We want to find which of 9 crystals of space group P2_1/c has a minimum direct gap of 4.633 eV, within 0.200 eV. We calculate the minimum direct gap for one candidate at a time with PBEsol in VASP 6.6.1.

Each candidate's mean nearest-neighbour distance is known from earlier calculations. The values are as follows.

| candidate | mean nearest-neighbour distance (Å) |
|---|---|
| HfO2 | 2.07 |
| MgSiO3 | 1.70 |
| LuPO4 | 1.67 |
| CaLa2HfO6 | 2.15 |
| HfSe2 | 2.64 |
| Na3LuF6 | 2.17 |
| LiCO2 | 1.45 |
| CsInTe3 | 3.00 |
| HfS2 | 2.51 |

Earlier results for crystals of space group P2_1/c show that those with a larger mean nearest-neighbour distance mostly have a smaller minimum direct gap. I use this to guide the choice.

1. Our first calculation treats HfS2 and gives a minimum direct gap of 1.112 eV.
2. To raise the result, we look for a crystal with a smaller mean nearest-neighbour distance. LuPO4, at 1.67 Å, gives 5.618 eV.
3. From a linear estimate based on the last two results, we expect the target near a mean nearest-neighbour distance of 1.85 Å. The nearest remaining candidate is MgSiO3, at 1.70 Å, which yields 4.669 eV.

That is close enough to 4.633 eV, and the search ends with this crystal.